This search looks for a crystal with a net spin moment per atom of 2.109 μB, within 0.070 μB, among 12 films with (100) faces that contain nickel. The net spin moment per atom is calculated with PBE in Quantum ESPRESSO, one candidate at a time. Earlier calculations give the density of states near the Fermi level for every candidate. They are listed below.

```
candidate       crystal structure                     film  DOS within 0.2 eV of the Fermi level (states/eV per atom)
FeNi6(100)                   C2/m                   12.4 Å                                                       1.35
Fe2Ni3(100)                  C2/m                   10.8 Å                                                       1.05
Fe5Ni(100)                   Cmmm                    4.0 Å                                                       0.90
Co2NiIr(100)               P2_1/m                   10.3 Å                                                       1.24
Ni2Pd(100)                   Immm                    6.6 Å                                                       1.88
BaCoNiAs2(100)              I-4m2                    6.1 Å                                                       0.55
Fe2CoNi(100)                I-4m2                    3.5 Å                                                       1.01
Ni2Au(100)                   C2/m                    6.5 Å                                                       1.57
MnNi3Pt(100)                    –   8 Å, Mn at the surface                                                       1.18
FeCoNi(100)                  I4mm                    3.7 Å                                                       1.17
CoNi3PtRu(100)                  –  13 Å, Ru at the surface                                                       1.37
MnFeNi2(100)                I-4m2                    7.1 Å                                                       0.98
```

For films with (100) faces that contain nickel, earlier results show a trend. Where the density of states near the Fermi level is higher, the net spin moment per atom is mostly smaller. The choice of candidates follows this trend.

The first calculation is for Ni2Au(100). The net spin moment per atom is 0.411 μB.

This result is too low. The next candidate therefore has a lower density of states near the Fermi level. It is Fe5Ni(100), with a density of states near the Fermi level of 0.90 states/eV per atom. Its result is 2.452 μB.

A linear estimate from the last two results points to a density of states near the Fermi level of about 1.01 states/eV per atom. The closest remaining candidate is Fe2CoNi(100), with 1.01 states/eV per atom. Its result is 2.134 μB.

The target of 2.109 μB is met by this crystal. The search stops after three runs.